We look for the biaxial strain in the (001) plane that brings the band gap of Rb2Se (antifluorite) to 2.174 eV, to within 0.004 eV, with r2SCAN calculations run in GPAW. Only -1.2, 0, +1.2 and +2.4 % are available as settings for the runs.

The first run, at +2.4 %, gives 2.133 eV. The first run used an end setting of the range and its result was too low, so only settings on one side remain. The next is +1.2 %, which gives 2.171 eV. That meets the target 2.174 eV within the tolerance. Search complete after two runs.